Which of 13 crystals that contain nitrogen has a volume per atom of 10.71 Å³, to within 0.30 Å³? To answer this, candidates are calculated one after another with r2SCAN, using VASP.

Each candidate's mean atomic mass, known beforehand, is given in the following table.

| candidate | structure | mean atomic mass (u) |
|---|---|---|
| Ga3AlN4 | Cmm2 | 36.5 |
| MoN2 | P4/mbm | 41.3 |
| BN | Cmm2 | 12.4 |
| Al2BiN | P-4m2 | 69.2 |
| HfN | zinc blende | 96.2 |
| BN | Fd-3m | 12.4 |
| NbN | rock salt | 53.5 |
| MgIn2N2 | R-3m | 56.4 |
| SiN | wurtzite | 21.0 |
| Si3N4 | I-43d | 20.0 |
| GaN | CsCl type | 41.9 |
| CrN | WC type | 33.0 |
| GaAl3N4 | P3m1 | 25.8 |

Earlier results for crystals that contain nitrogen show that those with a higher mean atomic mass mostly have a larger volume per atom, and this guides the choice of candidates.

The search started from Al2BiN, for which the calculated volume per atom is 18.33 Å³.

As the value is too high, the search moved to a lower mean atomic mass, taking BN (Fd-3m) (12.4 u). The outcome was 7.01 Å³.

A straight line through the last two results places the target at a mean atomic mass of about 31.0 u. Of the remaining candidates, CrN comes nearest, at 33.0 u, and it gave 8.01 Å³.

The last result is too low, so a crystal with a higher mean atomic mass was taken next: NbN, with a mean atomic mass of 53.5 u. It gave 10.73 Å³.

This identifies the crystal sought, and no further candidates need to be examined.